Identifying a crystal with a specified longitudinal speed of sound among crystals that contain niobium

The aim of this search is to find which of 15 crystals that contain niobium has a longitudinal speed of sound of 6.946 km/s, within 0.100 km/s. The longitudinal speed of sound is calculated for one candidate at a time with PET-MAD-S 1.6 in UPET. The known values of mean atomic mass for the candidates are collected in the table below.

```
candidate   structure  mean atomic mass (u)
NbRh3      Cu3Au type                100.41
NbMoCN            R3m                 53.72
TaNbC2             Pm                 74.47
TiNbCN          I-4m2                 41.70
NbMo             Imma                 94.43
NbMoC2         P4/mmm                 53.22
HfNb2N3          C2/m                 67.72
NbGaBr6           R-3                 80.26
HfNb3N4         P-6m2                 64.15
Nb4W3Mo            Pm                127.39
Nb6AlPb          Pm-3                 98.95
Ta2NbV2C5          Cm                 61.67
HfNbMo2          P2/m                115.82
NbInS2O2         Cmmm                 50.64
NbVP2            Imm2                 51.45
```

For crystals that contain niobium, a higher mean atomic mass has mostly been accompanied by a lower longitudinal speed of sound in earlier results. This relation is used to direct the search.

The search started from NbMoC2, for which the calculated longitudinal speed of sound is 7.221 km/s. The result lies above the target. Accordingly, Ta2NbV2C5 was selected, whose mean atomic mass of 61.67 u is higher. Its calculation yielded 6.474 km/s. Joining the last two results by a straight line gives a mean atomic mass of about 56.33 u for the target. Among those left, NbMoCN (53.72 u) is nearest, and its result was 6.914 km/s. This crystal is therefore the one sought, and the search is concluded after three runs.